**The strain along [100] under uniaxial stress at which Al2GaN3 (I4/mmm) reaches the wanted density**

I looked for the strain along [100] under uniaxial stress at which Al2GaN3 (I4/mmm) has a density of 5.18 g/cm³, within 0.01 g/cm³. The runs used revTPSS in VASP 6.6.1. The calculations can only be done at 0, +1, +2 and +3 %, so those are the values to pick from.

I started at 0 %. That gave 5.24 g/cm³.

So far the value is too high. Since stretching a crystal usually lowers its density, the next setting should be +2 %. It gives 5.18 g/cm³. This lies within the tolerance of the target. The search took two runs.